For Y2MoGeS8 (I-4m2), the mean nearest-neighbour distance is to be brought to 2.297 Å, within 0.001 Å, by varying the biaxial strain in the (001) plane. Calculations with PET-OMat-S in UPET supply the values. Only the settings -3, -2, -1 and 0 % can be computed.

The first run, at 0 %, gives 2.315 Å.

It is established that stretching a crystal usually moves its atoms apart. With the value so far too high, the search continues at -2 %. The result is 2.305 Å.

By a linear estimate from the two most recent runs, the target lies at about -3.6 %. At -3 %, the nearest available setting, the result is 2.297 Å.

This is within the tolerance, and the search ends.

The runs described above are listed below in the order in which they were made.

| strain (%) | mean nearest-neighbour distance (Å) |
|---|---|
| 0 | 2.315 |
| -2 | 2.305 |
| -3 | 2.297 |